The task is to find a crystal with a band gap of 0.691 eV, within 0.100 eV, among 15 films that contain scandium. Each candidate is calculated separately with PBE in VASP. For each candidate, the mean nearest-neighbour distance is already known from previous calculations. The table below shows these values.

\begin{tabular}{lrrr}
\hline
candidate & crystal structure & film & mean nearest-neighbour distance (Å) \\
\hline
ScAgS2(11-20) & R3m & 5.6 Å & 2.4467 \\
Sc3AlInN5(010) & Imm2 & 9.0 Å & 2.1732 \\
ScAg2(100) & I4/mmm & 5.4 Å & 2.8912 \\
ScCuP2(100) & P4/nmm & 5.4 Å & 2.4449 \\
ScGaO3(100) & C2/m & 6.3 Å & 1.9006 \\
ScB2N3(110) & C2/m & 7.6 Å & 1.5170 \\
Sc2Pt3Si2(010) & Pbam & 13.1 Å & 2.5486 \\
Sc2InN3(10-10) & P-3m1 & 8.4 Å & 2.0996 \\
Sc3In2N5(110) & I4/mmm & 9.2 Å & 2.2242 \\
Sc2Co(101) & I4/mcm & 10.5 Å & 2.5711 \\
Sc3AlIn2N6(100) & C2/m & 20.3 Å & 2.1777 \\
Sc2Al(11-20) & – & 7 Å, Sc at the surface & 2.9056 \\
LaScO3(001) & Pnma & 11.4 Å & 2.1371 \\
ScTiN2(010) & Pmmn & 6.6 Å & 2.1196 \\
LaLu2ScO6(11-20) & – & 8 Å, Sc at the surface & 2.0941 \\
\hline
\end{tabular}

Among films that contain scandium, a larger mean nearest-neighbour distance has in earlier results mostly gone together with a smaller band gap. The search draws on this tendency.

For ScCuP2(100), the first candidate, the calculation yields 0.000 eV.

Too low a result points to a crystal with a smaller mean nearest-neighbour distance. The choice is Sc3In2N5(110), with 2.2242 Å. It yields 0.674 eV.

This meets the target of 0.691 eV within the tolerance. The crystal sought has been found after two runs.